PBEsol calculations in the unnamed plane-wave code locate the strain along [11-20] under uniaxial stress that gives MoP (WC type) a Fermi velocity of 6.367 ×10⁵ m/s, within 0.006 ×10⁵ m/s. The available runs cover -1.5, -1, -0.5 and 0 % and no settings in between.

The search begins at 0 %, which gives 6.318 ×10⁵ m/s. Because the first run sits at an end of the range and falls short, the search continues on the one remaining side. Setting -1 % follows and yields 6.409 ×10⁵ m/s. The linear estimate from the last two runs puts the target near -0.54 %. We run the closest setting, -0.5 %, and get 6.365 ×10⁵ m/s. The result lies within the tolerance, which ends the search after three runs.